A series of PBE calculations with GPAW was used to identify the share of Sb replaced by As at which the density of AlGa2InSb4 (Cm) comes to 4.835 g/cm³, within 0.020 g/cm³. Calculations are available only at the following settings: 0, 25, 50, 75 and 100 %.

The first run, at 25 %, gives 5.005 g/cm³. This is too high, and since the direction of change is not yet known, a second run was made at 0 %. It gives 5.072 g/cm³.

Drawing a straight line through the two most recent runs gives an estimate of about 88 %. The nearest setting available is 100 %, which yields 4.796 g/cm³. A linear estimate from the last two results places the target near 86 %. At the closest available setting, 75 %, we obtain 4.896 g/cm³. Between the neighbouring settings 75 % and 100 %, the computed values enclose the target of 4.835 g/cm³, yet both lie outside the tolerance. The best available result is therefore that of 100 %, 4.796 g/cm³. On linear interpolation, the target would be reached at approximately 90 %.